Which value of the biaxial strain in its plane gives As4P3I3 (single layer) the wanted minimum direct gap

We sought the biaxial strain in its plane at which the minimum direct gap of As4P3I3 (single layer) reaches 0.331 eV, within 0.010 eV. The minimum direct gap was calculated with PBE in PySCF. Only 0, +1, +2 and +4 % are available as settings for the runs.

The first run, at 0 %, gives 0.452 eV. Since the first run used an extreme setting and came out too high, the search could only continue in one direction. +2 % was next and gave 0.327 eV.

The target was 0.331 eV, and this result is within the tolerance. The search ended after two runs. Interpolated between runs, 0.331 eV is reached at about +1.94 %.